Pressure as a control on the band gap of SiO2 (P3_221)

We ask at which pressure the band gap of SiO2 (P3_221) reaches 6.143 eV, within 0.040 eV, and answer with PBE calculations in CP2K. We take the crystal structures as relaxed with PBEsol and do not relax them again. Runs are available at 0, 4, 8 and 16 GPa and at no other setting.

We start at 0 GPa and obtain 5.854 eV.

Because the first run sits at an extreme setting and falls short of the target, every remaining candidate lies on one side of it. The next run uses 4 GPa and yields 6.143 eV. This falls inside the tolerance, and no further run is needed.